We want the pressure at which ScNbO4 (P-4m2) has a mean nearest-neighbour distance of 2.0072 Å. A deviation of up to 0.0007 Å is acceptable. The calculations use PBE in VASP. Only the settings 0, 4, 8 and 16 GPa are open to us.

First run: at 0 GPa, the result is 2.0147 Å. At this point the value is too high. A known fact helps here: pressure usually brings the atoms closer together. It points the search toward 8 GPa. The value for 8 GPa is 2.0069 Å. This meets the target within the tolerance. The search took two runs. To hit exactly 2.0072 Å, interpolation suggests a setting of about 7.69 GPa.